## Finding the biaxial strain in the (001) plane that gives TiO2 (I4_1/amd) a chosen band gap

We want the biaxial strain in the (001) plane at which TiO2 (I4_1/amd) has a band gap of 1.95 eV, within 0.03 eV. To find it, runs are made with PBEsol in VASP. The choice of settings is limited to -3, -1.5, 0, +1.5 and +3 %, and no further values can be calculated.

The first run, at 0 %, gives 2.08 eV. This is above the target. With only one result, the direction is not yet known, so a second run at -1.5 % is needed. It yields 2.25 eV. The last two points, joined by a straight line, reach the target at about +1.1 %. The closest available setting, +1.5 %, gives 1.94 eV. Since this is close enough to 1.95 eV, the search ends at this point.